Given 9 crystals that contain zinc, we look for one whose density equals 5.9 g/cm³ within 0.1 g/cm³, calculating candidates one by one with PBE in VASP 6.6.1.

The candidates and their known mean atomic masses:

| candidate | mean atomic mass (u) |
|---|---|
| Zn3BeTe (P4/nmm) | 67 |
| RbZnOs (P4/mmm) | 114 |
| Zn2CdTe3 (I4/mmm) | 104 |
| Mg2Zn3S5 (I-4m2) | 41 |
| ZnBe2SO3 (P4mm) | 23 |
| ZnSe2 (R-3m) | 74 |
| ZnH2 (Cmmm) | 22 |
| Ba2ZnP2 (P1) | 80 |
| Zn3BeSe4 (Pmm2) | 65 |

In earlier results for crystals that contain zinc, crystals with a higher mean atomic mass mostly have a higher density. This rule, which applies to crystals that contain zinc, directs the search.

We begin with Zn2CdTe3 and obtain 6.1 g/cm³. The result exceeds the target. We therefore choose ZnSe2, whose mean atomic mass is lower (74 u), and obtain 5.9 g/cm³. Since this agrees with the target 5.9 g/cm³, the crystal sought has been found.